The thickness of a film with (010) faces is adjusted until the ionisation energy of Al2BAs3 (Imm2) lies within 0.004 eV of 4.791 eV. Each run uses optPBE-vdW as implemented in VASP. Runs could be carried out at 5.7, 11.4, 17.1 and 22.8 Å and at no other setting.

The first run, at 5.7 Å, gives 4.693 eV.

The first run was made at an extreme setting. Its result was too low. This left only the settings on one side as candidates. The next choice was 17.1 Å, which gave 4.800 eV.

The target falls between the values obtained at 5.7 Å and 17.1 Å. A run at 11.4 Å, which lies in between, gives 4.791 eV.

This value is within the tolerance. The search ends after three runs.